Of 10 crystals of space group I4/mcm, which reaches a density of 4.39 g/cm³, within 0.60 g/cm³? Calculations with r2SCAN+SOC in the unnamed code answer this, one candidate at a time.

Each candidate is listed with its known mean atomic mass:

```
candidate  mean atomic mass (u)
Hf2Ni                    138.56
Ti2Ni                     51.48
Zr2Ni                     80.38
Al5Rh                     39.64
Pt3Ge                    164.47
BaZrO3                    55.31
Al5Pd                     40.22
CuSn2                    100.32
Mg2Pt                     81.23
Ir3Ge                    162.32
```

Within crystals of space group I4/mcm, earlier results show mean atomic mass and density mostly rising together, a higher mean atomic mass with a higher density. This guides the search.

The search starts with Ti2Ni, which gives 5.82 g/cm³. The value lies above the target, so Al5Rh is chosen for its lower mean atomic mass, 39.64 u. It yields 4.01 g/cm³. That is close enough to the target, and this crystal is the one looked for.